# Using share of P replaced by Sb to adjust the volume per atom of BP (wurtzite)

The goal is a volume per atom of 17.8 Å³ for BP (wurtzite), with a tolerance of 0.3 Å³. We vary the share of P replaced by Sb and calculate each case with r2SCAN in the unnamed code. Not every setting can be computed. The runs are limited to 0, 16.7, 66.7, 83.3 and 100 %.

Our first run is at 66.7 %. It yields 15.6 Å³. That is too low. One run does not show which way to go, so a second run follows at 83.3 %. It gives 16.8 Å³. Drawing a straight line through the last two results, we expect the target near 97 %. We run at 100 %, the closest setting available, and obtain 18.0 Å³. That is close enough to 17.8 Å³, and we can stop here.